A series of LDA calculations with FLEUR was used to identify the pressure at which the Fermi velocity of Zn2AsI (P-6m2) comes to 6.166 ×10⁵ m/s, within 0.020 ×10⁵ m/s. The structures entering these calculations had been optimized with PBEsol. Calculations are available only at the following settings: 0, 0.5, 1 and 2 GPa.

The search started at 0 GPa with a result of 5.858 ×10⁵ m/s. The first run used the extreme setting and returned a value that was too low. This left settings on a single side of it, of which 0.5 GPa was tried next. The result was 5.939 ×10⁵ m/s.

A straight line through the last two runs reaches the target at about 1.90 GPa. The nearest available setting, 2 GPa, gives 6.164 ×10⁵ m/s. With the target of 6.166 ×10⁵ m/s reproduced within the tolerance, the search is complete.